This section finds the biaxial strain in the (001) plane at which the band gap of SiGe5N8 (I-4) comes to 2.013 eV, within 0.010 eV, using calculations with PBEsol in VASP. Calculations are available only at -0.75, 0, +0.75 and +1.5 %.

A first run at 0 % yields 2.093 eV.

The value is too high, and a single run does not tell which direction to take, so a second run follows at +0.75 %, giving 2.007 eV. This meets the target of 2.013 eV within the tolerance, which ends the search.